# Identifying a crystal among crystals of space group P-43m with a required Debye temperature

Among 11 crystals of space group P-43m, a crystal with a Debye temperature of 258 K, within 10 K, is sought. The candidates are calculated individually with PBEsol in VASP 6.6.1.

Earlier calculations provide the mean nearest-neighbour distance for every candidate, as given in the following table.

```
candidate,mean nearest-neighbour distance (Å)
Si3As4,2.403
YGa3N4,2.008
Si3Sb4,2.624
AlB3As4,2.157
Mg4Ag3PdSb4,2.735
H4BrN,1.270
Ga4P3N,2.154
Si3Bi4,2.715
Ti4Ni4SiGe3,2.403
Li4Zn4PN3,2.180
Nb4Co4Sn3Pb,2.551
```

Previous calculations on crystals of space group P-43m show that a lower Debye temperature is mostly found together with a larger mean nearest-neighbour distance. The next candidate is chosen with this in mind.

The first result, for Ti4Ni4SiGe3, is 516 K. The value lies above the target. Moving to a larger mean nearest-neighbour distance, the next choice is Mg4Ag3PdSb4 (mean nearest-neighbour distance: 2.735 Å), with the result 252 K. This is the crystal that was sought, and the search ends here.